Here the target is a band gap of 2.021 eV, within 0.100 eV. There are 12 crystals of space group P2_1/c to choose from. We work through them one at a time with PBEsol in VASP 6.6.1. The mean atomic mass of each candidate is known in advance. Here it is.

```
candidate  mean atomic mass (u)
YScAl2O6                   28.4
MnSe2O6                    34.3
ZnCuS4                     42.9
NbRuO4                     43.0
Sc2ZnSiO6                  27.9
TiO2                       26.6
TaRuO4                     57.7
VRuO4                      36.0
SrSiN2                     35.9
K2Zn2O3                    36.7
RbAuCl4                    70.7
TaSN                       75.7
```

Earlier work on crystals of space group P2_1/c helps here. In those crystals, the band gap mostly falls as the mean atomic mass rises. So we pick candidates accordingly.

We begin with YScAl2O6. It gives 3.251 eV.

Too high. The next candidate should have a higher mean atomic mass. We take NbRuO4 (43.0 u), which gives 0.000 eV.

The last two results, joined by a straight line, point to a mean atomic mass of roughly 33.9 u. Next: MnSe2O6 (34.3 u), result 1.272 eV.

Consider where the search has led. The rule we followed, together with the results, puts the mean atomic mass of the wanted crystal between 28.4 u and 34.3 u. We have no untried candidate in that range, so the search stops. Of all the results, that of MnSe2O6 came nearest, at 1.272 eV.